Calculations with PBE+D3(BJ) in VASP 6.6.1 were used to find the pressure at which the minimum direct gap of GaB5P2N4 (Amm2) came to 0.83 eV, to within 0.02 eV. Runs were available for 0, 1.5, 3 and 4.5 GPa, and only for these.

The first run, at 4.5 GPa, gave 0.58 eV.

The value from the first run was too low. That run had used an extreme setting, so all remaining settings lay on one side of it, and 1.5 GPa came next, giving 0.82 eV. The result lay within the tolerance of the target, so no further runs were made.